The question for AgCl (rock salt) is at which thickness of a film with (001) faces its band gap reaches 1.4 eV, within 0.1 eV. We answer it with PBE calculations in CP2K 2026.2. The settings available for runs are 5.6, 8.4, 11.2 and 14 Å, and only those.

We start at 11.2 Å and get 1.0 eV. Since the result is too low and a single run gives no direction, we add a run at 14 Å, which gives 0.9 eV. Wrong direction. We turn around and run 8.4 Å, which gives 1.1 eV. The last step went the right way but not far enough, so we go further, to 5.6 Å. It gives 1.4 eV. That is inside the tolerance, so the search stops here after four runs.

The table below lists every run from this memo in the order it was carried out.

\begin{tabular}{lr}
\hline
thickness (Å) & band gap (eV) \\
\hline
11.2 & 1.0 \\
14 & 0.9 \\
8.4 & 1.1 \\
5.6 & 1.4 \\
\hline
\end{tabular}